Our aim was to identify, among 11 crystals that contain phosphorus, a crystal with a mean nearest-neighbour distance of 2.0030 Å to within 0.0200 Å. Each candidate's mean nearest-neighbour distance was calculated in turn with PET-OMat-S in UPET 0.3.1. The mean atomic mass of every candidate is already known and is listed in the table below.

| candidate | structure | mean atomic mass (u) |
|---|---|---|
| Al4Ga4P3N5 | Pm | 34.36 |
| Al2Ga4As3P3 | Cm | 54.21 |
| Al2Ga2PN3 | P3m1 | 33.30 |
| Na3As2PH18 | P-3m1 | 11.16 |
| Al4SbP3 | Cm | 40.33 |
| Al3GaIn2P6 | Cm | 47.18 |
| Al7Sb3AsP3 | P1 | 51.57 |
| Fe2PI | P-6m2 | 67.39 |
| Al5BP3N3 | Cm | 23.39 |
| Al2SbP | Pmm2 | 51.67 |
| WP2 | C2/m | 81.93 |

Within crystals that contain phosphorus, earlier results show the mean atomic mass and the mean nearest-neighbour distance rising together for the most part, with a higher mean atomic mass mostly meaning a larger mean nearest-neighbour distance, and this informed the order of the search.

A first calculation, for Al2SbP, yielded a mean nearest-neighbour distance of 2.4783 Å. That was higher than wanted, so the search continued with Al5BP3N3, which has a lower mean atomic mass at 23.39 u. Its result was 1.9594 Å. From a linear estimate based on the last two results we expected the target near a mean atomic mass of 25.77 u, so we took Al2Ga2PN3, the closest remaining candidate at 33.30 u, and obtained 1.9969 Å. The search therefore stopped with this crystal as the one being looked for.